## Finding the thickness of a hydrogen-capped film with (0001) faces at which C (P6_3/mmc) reaches a target minimum direct gap

Target: a minimum direct gap of 3.006 eV (tolerance 0.030 eV) for C (P6_3/mmc), to be reached by adjusting the thickness of a hydrogen-capped film with (0001) faces. Method PBEsol, code Quantum ESPRESSO 7.5. Only the settings 4.1, 8.3, 12.4 and 16.5 Å are available for runs.

At 16.5 Å, the result is 2.483 eV. Too low at the extreme setting, so the next run moves inward. At 8.3 Å the result is 2.717 eV.

The last step went in the right direction but not far enough. The next run, at 4.1 Å, goes further and gives 3.006 eV. That meets the target of 3.006 eV. Search complete.